## Selecting from crystals that contain germanium by mean nearest-neighbour distance

Among 8 crystals that contain germanium, one with a mean nearest-neighbour distance of 2.552 Å (tolerance 0.030 Å) is sought. The mean nearest-neighbour distance is calculated candidate by candidate using MACE-MPA-0 in MACE.

For each candidate, the mean atomic mass is known in advance:

```
candidate           mean atomic mass (u)
Zr2Ti2Si3Ge (Pm)                      54
CeCu2Ge2 (I4/mmm)                     82
Si2GeP4 (P2_1/m)                      36
ZnGeO3 (R-3)                          37
LaMoGe3 (P6_3/mmc)                    91
TiGe2O6 (C2)                          32
CdGeAs2 (I-42d)                       84
CoPtSiGe (Pmc2_1)                     89
```

Among crystals that contain germanium, a higher mean atomic mass has mostly gone with a larger mean nearest-neighbour distance in earlier results. The search uses this to pick the next candidate. The first candidate is LaMoGe3, with a mean nearest-neighbour distance of 2.701 Å. This is too high, so a crystal with a lower mean atomic mass is tried next: CeCu2Ge2, whose mean atomic mass is 82 u. It gives 2.601 Å. Since this lies above the target, the next candidate is Zr2Ti2Si3Ge, with a lower mean atomic mass of 54 u. It gives 2.546 Å. This is the crystal being sought, so the search ends here.